Among 11 crystals of two elements, we calculate the band gap of one candidate at a time with r2SCAN0 in VASP 6.6.1, looking for one within 0.3 eV of 10.0 eV. The crystal structures were relaxed beforehand with PBE, a different method from the one used for these values.

Here is the known mean atomic mass for each candidate:

| candidate | structure | mean atomic mass (u) |
|---|---|---|
| Nb2O5 | Pbam | 38.0 |
| SiO2 | rutile | 20.0 |
| CuF | wurtzite | 41.3 |
| BP | wurtzite | 20.9 |
| ScF3 | ReO3 type | 25.5 |
| CO2 | P4_12_12 | 14.7 |
| RuSb2 | Pnnm | 114.9 |
| RuAs2 | Pnnm | 83.6 |
| TiO2 | Pnma | 26.6 |
| YF3 | ReO3 type | 36.5 |
| TiO2 | Fd-3m | 26.6 |

Earlier results for crystals of two elements offer a useful guide: those with a higher mean atomic mass mostly have a smaller band gap. The first candidate is Nb2O5, with a band gap of 4.9 eV. That falls short of the target, which points to a lower mean atomic mass. The choice is CO2, with a mean atomic mass of 14.7 u, and it comes out at 10.1 eV. With this result, the search is over: this is the crystal we wanted, found after two runs.